**Tuning the density of Mg (hcp) by share of Mg replaced by Al**

The aim here is a density of 1.77 g/cm³ for Mg (hcp), accurate to 0.05 g/cm³, and the setting to vary is the share of Mg replaced by Al. All runs use r2SCAN in VASP 6.6.1. We should keep in mind that runs can only be made at the following settings: 0, 25, 50, 75 and 100 %.

The first calculation is done at 50 %. It gives 2.27 g/cm³.

We are too high, but one run does not show which direction lowers the value. A second run at 25 % gives 2.03 g/cm³.

That moved toward the target without reaching it. The next run is further on, at 0 %, and gives 1.80 g/cm³.

This is within the tolerance, and the search is complete after three runs.